Here the task is to find which biaxial strain in the (10-10) plane gives ScInO3 (R3c) a minimum direct gap of 2.825 eV, within 0.006 eV, and PBEsol calculations in GPAW 26.7.0 do the work. We're limited here, because the only settings available for a run are -1, -0.5, 0, +0.5 and +1 %.

Our opening run at 0 % yields 2.857 eV. Too high, but one run alone doesn't show the direction, so we try +1 % next and get 2.789 eV. Drawing a straight line through the last two points puts the target near +0.47 %, so we go to +0.5 %, the closest available setting, and get 2.825 eV. This lands close enough to 2.825 eV, so we are done after three runs.